## Volume per atom across crystals that contain mercury: searching for a target value

We have 11 crystals that contain mercury and want the one whose volume per atom is 24.91 Å³, give or take 0.10 Å³. Each candidate is calculated separately with Stillinger-Weber in LAMMPS 22 Jul 2025. For each candidate the mean atomic mass is already available:

```
candidate           mean atomic mass (u)
Cd3Hg5S8 (P3m1)                     99.8
Cd3Hg2S5 (I-4m2)                    89.9
Zn6CdHgS8 (P3m1)                    60.1
Zn3Cd2HgSe6 (P3m1)                  91.3
ZnHg2Se3 (P3m1)                    117.2
Cd3HgS4 (Pm)                        83.3
Zn4HgTe2S3 (R3m)                    81.3
ZnCd2HgS4 (Amm2)                    77.4
Zn7HgSe7S (Pm)                      77.7
Hg3SeS2 (P31m)                     124.1
HgS (P4_2/mnm)                     116.3
```

Among crystals that contain mercury, a higher mean atomic mass has mostly gone together with a larger volume per atom in earlier results, and we can use that to pick candidates. For Zn4HgTe2S3, the first one tried, the volume per atom is 23.96 Å³. The result is below the target, so I moved to a crystal with a higher mean atomic mass, namely Zn3Cd2HgSe6 (91.3 u). That gives 25.15 Å³. A straight line through the last two results puts the target at a mean atomic mass of about 89.3 u. Of the remaining candidates, Cd3Hg2S5 comes nearest (89.9 u), and it gives 24.95 Å³. So this crystal is the one, found after three runs.